The task is to find the pressure at which Ba2HgB2O6 (R-3m) has a mean nearest-neighbour distance of 1.725 Å, within 0.001 Å. Calculations with MACE-MPA-0, run in MACE, provide the answer. The available runs cover 0, 2.5, 5 and 7.5 GPa and nothing in between.

The first run, at 0 GPa, gives 1.749 Å. The value so far is too high. Since pressure usually brings the atoms closer together, the next setting to try is 2.5 GPa, which gives 1.740 Å. A straight line through the last two runs reaches the target at about 6.7 GPa. The nearest available setting is 7.5 GPa, which gives 1.725 Å. The value meets the target of 1.725 Å within the tolerance. The search is complete after three runs.

Listed below, in order of execution, are the runs that the text has just walked through.

| pressure (GPa) | mean nearest-neighbour distance (Å) |
|---|---|
| 0 | 1.749 |
| 2.5 | 1.740 |
| 7.5 | 1.725 |